The aim is to find the biaxial strain in the (001) plane at which Sn6Te2Se3S (C2/m) has a volume per atom of 28.836 Å³, to within 0.080 Å³. Calculations were performed with r2SCAN using VASP. The search is restricted to the computed settings, namely -2.4, -1.2, 0, +1.2 and +2.4 %.

The run at -2.4 %, the first of the series, gives 27.712 Å³. As stretching a crystal usually gives it more volume, and the value obtained so far was too low, the search continued with 0 %. The result was 28.492 Å³. From the last two points, a linear estimate puts the target at roughly +1.1 %. The nearest setting is +1.2 %, where the result is 28.890 Å³. The result is close enough to 28.836 Å³, so no further runs are needed. The search took three runs.